Candidates for a target volume per atom among crystals that contain fluorine

Objective: identify which of 10 crystals that contain fluorine has a volume per atom of 16.9 Å³, within 0.7 Å³. The volume per atom is calculated with PET-MAD-S 1.6 in UPET 0.3.1, one candidate at a time. For guidance, the already known mean atomic mass of the candidates is tabulated below.

```
candidate           mean atomic mass (u)
Li4AsF (R-3m)                         20
PdF2 (P4_2/mnm)                       48
In2F (CdI2 type)                      83
Na3Cu2F5 (I4/mmm)                     29
Li6MgF8 (Fm-3m)                       15
In2BrF (P4/mmm)                       82
Bi2Cl5F (I4/mmm)                      77
Ag3ClF2 (I4/mmm)                      66
Ba2CdSe2F2 (P-4m2)                    83
Sr3CaF8 (Pm-3m)                       38
```

Among crystals that contain fluorine, mean atomic mass and volume per atom mostly rise together in earlier results: a higher mean atomic mass goes with a larger volume per atom. The search uses this. Starting with Sr3CaF8, the calculated volume per atom is 15.5 Å³. The last value is too low. Moving to a higher mean atomic mass, the next candidate is PdF2, with 48 u. It gives 13.4 Å³. Against the rule of thumb, PdF2 moved the result away from the target. The mean atomic mass does not determine the outcome alone. The search goes on. To raise the value, a crystal with a higher mean atomic mass is taken: Ag3ClF2, at 66 u. Its result is 17.3 Å³. This crystal meets the target of 16.9 Å³ within tolerance. The search ends after three runs.